At which share of As replaced by P does the maximum zone-centre vibration frequency of Al4SbAs3 (Cm) reach 397.43 cm⁻¹, to within 4.00 cm⁻¹? Calculations with PBE in VASP are used to find out. Runs are possible at 0, 33.3, 66.7 and 100 % and at no other settings.

The first run, at 100 %, gives 423.12 cm⁻¹. With the first setting already at the limit of the range and its result too high, every remaining candidate lies on one side. Next in line is 33.3 %, with a result of 399.90 cm⁻¹. The value lies inside the tolerance, so the search finishes with two runs.